The task was to find, by calculation with PBEsol in VASP 6.6.1, the share of La replaced by Y at which LaLuO3 (Pnma) has a lattice parameter c of 5.55 Å within 0.01 Å. I should say that runs are possible at 0, 25, 50, 75 and 100 % and at nothing in between.

Starting at 75 %, the result was 5.61 Å. This is above the target, but a single run doesn't show which way to move. A second run at 50 % gave 5.67 Å. Since the last step took the result further from the target, the next run was at 100 %, in the opposite direction. It gave 5.55 Å. That meets the target within the tolerance, so there was no need to go further. In all, the search used three runs.